Worked example: tuning the band gap of BaCu2O2 (I4_1/amd) through the strain along [100] under uniaxial stress

The task in this exercise is to find the strain along [100] under uniaxial stress that brings the band gap of BaCu2O2 (I4_1/amd) to 3.47 eV, to within 0.01 eV, using GLLB-SC as implemented in GPAW. Before these calculations, all structures were relaxed with a different method, r2SCAN. Calculations are available only at the following settings: -1, 0, +1 and +2 %.

At 0 %, the first result is 3.53 eV.

One run cannot show whether to increase or decrease the setting, and the value is too high. At +1 % we obtain 3.50 eV.

From a linear estimate based on the last two results, the target lies near +2.0 %. At +2 %, the closest setting, the result is 3.47 eV.

Here the result meets the target within the tolerance, and the search is complete after three runs.

For reference, all runs from this exercise are collected here in the order they were carried out.

| strain (%) | band gap (eV) |
|---|---|
| 0 | 3.53 |
| 1 | 3.50 |
| 2 | 3.47 |